**Screening of crystals that contain scandium by effective electron mass**

Among 10 crystals that contain scandium, a crystal with an effective electron mass of 0.271 mₑ, within 0.030 mₑ, is sought. Calculations with optB88-vdW in CP2K 2026.2 are carried out for one candidate after another. All calculations were performed on structures previously relaxed with PBEsol.

The following table lists the candidates together with their minimum direct gap, taken from earlier calculations.

\begin{tabular}{lrr}
\hline
candidate & structure & minimum direct gap (eV) \\
\hline
YScGa2N4 & R3m & 1.09 \\
YSc3InN5 & Imm2 & 0.73 \\
YSc2InN4 & R-3m & 1.59 \\
Sc2AlIn2N5 & Imm2 & 1.54 \\
Sc2AlN3 & I4/mmm & 0.42 \\
Sc5InN6 & P2/m & 0.55 \\
Sc3Al2BN6 & Cm & 2.52 \\
ScInN2 & P-4m2 & 1.98 \\
SrSc2HfO6 & Imm2 & 3.93 \\
Sc5GaN6 & P2/m & 0.34 \\
\hline
\end{tabular}

Earlier results for crystals that contain scandium show that those with a larger minimum direct gap mostly have a larger effective electron mass. This was used to guide the choice of candidates.

The first candidate is Sc2AlN3, and its effective electron mass comes out as 0.217 mₑ. A crystal with a larger minimum direct gap is required, as the last value is too low. Sc5InN6, whose minimum direct gap is 0.55 eV, yields 0.278 mₑ. The target 0.271 mₑ is thereby met, so this crystal was taken as the one looked for.